Which of 12 films with (010) faces has an electron affinity of 3.65 eV, within 0.07 eV? The electron affinity is calculated with HSE06@PBE in GPAW, one candidate at a time. A separate method, PBEsol, was used to relax the structures first. The band gap of every candidate is known from previous calculations. Here they are.

```
candidate         crystal structure                    film  band gap (eV)
BaSeO3(010)                  P2_1/m                  11.3 Å            4.9
Ge2SnTe2Se(010)                  Cm                   6.3 Å            0.7
B4PN3(010)                       Cm                   5.4 Å            3.8
BiSbSe3(010)                     Cc                   7.5 Å            1.7
AlGa3SbAs3(010)                  Cm                  10.2 Å            1.2
ZnCd3HgTe5(010)                  Cm                   6.8 Å            2.1
AlGaInN3(010)                    Cm                   9.8 Å            2.3
Si2Ge3Sn(010)                  Imm2         6.1 Å, H-capped            1.6
Hf3Sn3Se4O8(010)                  –  7 Å, Se at the surface            1.4
KAgO2(010)                   P2_1/c                   3.7 Å            3.0
MgCd2Te3(010)                  Imm2                   6.9 Å            2.5
Si5Ge(010)                     Imm2        11.6 Å, H-capped            1.6
```

The choice of candidates draws on a trend seen in films with (010) faces. There, a larger band gap mostly goes with a smaller electron affinity. The search opens with BiSbSe3(010). Its electron affinity is 3.87 eV. That is too high, so the next candidate should have a larger band gap. The choice is AlGaInN3(010), whose band gap is 2.3 eV. It gives 3.74 eV. Drawing a straight line through the last two results suggests a band gap of about 2.7 eV. Next is MgCd2Te3(010), which comes nearest with 2.5 eV. It returns 3.48 eV. The search ends here without a match. Judging by the results so far and the rule that guided the search, the wanted crystal should have a band gap between 2.3 eV and 2.5 eV. None of the untried candidates falls in that range. The closest result came from AlGaInN3(010), with 3.74 eV.